The density of ZrHfN2 (P-6m2) as a function of biaxial strain in the (10-10) plane

The aim was to find the biaxial strain in the (10-10) plane at which ZrHfN2 (P-6m2) has a density of 10.311 g/cm³, to within 0.020 g/cm³, using vdW-DF-C09 calculations in SIESTA. The available runs are restricted to 0, +0.75, +1.5 and +2.25 %, and intermediate settings were not computed.

A first calculation at 0 % yields 10.549 g/cm³. So far the result is too high. Because stretching a crystal usually lowers its density, the search continued with +0.75 % and obtained 10.435 g/cm³. A linear estimate from the last two runs points to about +1.57 %. We used +1.5 %, as near to this as possible, and found 10.324 g/cm³. With 10.324 g/cm³ at +1.5 %, the target of 10.311 g/cm³ is met, and the search ends after three runs.